# A hunt through crystals that contain sulfur for a target product of resistivity and mean free path

We are looking for a crystal with a product of resistivity and mean free path of 30.6 ×10⁻¹⁶ Ω m², within 2.0 ×10⁻¹⁶ Ω m², among 11 crystals that contain sulfur. The product of resistivity and mean free path of each candidate is calculated with PBE+D3(BJ) in VASP, one by one.

Previous calculations provide a starting point: the volume per atom of each candidate, shown here.

| candidate | volume per atom (Å³) |
|---|---|
| NiS (P4/nmm) | 15.56 |
| VS2 (CdI2 type) | 15.96 |
| Sn2TeSeS2 (P3m1) | 25.09 |
| CoS (P4/nmm) | 15.00 |
| NbWSeS3 (P3m1) | 18.59 |
| FeS (P4/nmm) | 15.43 |
| VWSeS3 (P3m1) | 17.49 |
| TaWSeS3 (P3m1) | 18.72 |
| HfTeS (P3m1) | 25.12 |
| TaWSe2S2 (P3m1) | 19.31 |
| Zr2Te2SeS (P3m1) | 25.94 |

For crystals that contain sulfur, earlier results show that volume per atom and product of resistivity and mean free path tend to rise together: a larger volume per atom mostly means a larger product of resistivity and mean free path. We use this to pick the next candidate.

1. Our first calculation, for VS2, gives 12.1 ×10⁻¹⁶ Ω m².
2. That falls short of the target, which points to a larger volume per atom. The choice is TaWSe2S2, with a volume per atom of 19.31 Å³, and it comes out at 30.1 ×10⁻¹⁶ Ω m².

So this is the crystal we set out to find, and it took two runs to get there.